At which strain along [001] under uniaxial stress does the mean nearest-neighbour distance of AgPt3 (Cu3Au type) come to 2.8144 Å, to within 0.0020 Å? Calculations with PET-OMat-S in UPET 0.3.1 are used to find out. Settings other than -4.5, -3, -1.5 and 0 % cannot be run.

The first run, at 0 %, gives 2.8272 Å. So far the value is too high. It is known that stretching a crystal usually moves its atoms apart. The next setting is therefore −3 %, which gives 2.8041 Å. A straight line through the last two points meets the target at about −1.7 %, so the next run is at −1.5 %, the nearest available setting. It gives 2.8153 Å. This meets the target of 2.8144 Å within the tolerance, and the search stops here.

The following table lists all runs in chronological order.

```json
[
  {"strain (%)": 0, "mean nearest-neighbour distance (Å)": 2.8272},
  {"strain (%)": -3, "mean nearest-neighbour distance (Å)": 2.8041},
  {"strain (%)": -1.5, "mean nearest-neighbour distance (Å)": 2.8153}
]
```